At which pressure does the transverse speed of sound of ZnS (zinc blende) reach 2.561 km/s, within 0.020 km/s? Calculations with PBEsol in Quantum ESPRESSO 7.5 should answer this. Only a fixed set of settings can be run here: 0, 3, 6, 9 and 12 GPa.

The search begins at 0 GPa, with a result of 2.859 km/s. Too high on the first run, at the edge of the range. Only one direction is left to search. With 3 GPa, the result is 2.790 km/s. A straight line through the last two runs reaches the target at about 13.0 GPa. The nearest available setting is 12 GPa, which gives 2.549 km/s. That is within the tolerance, so the search stops here.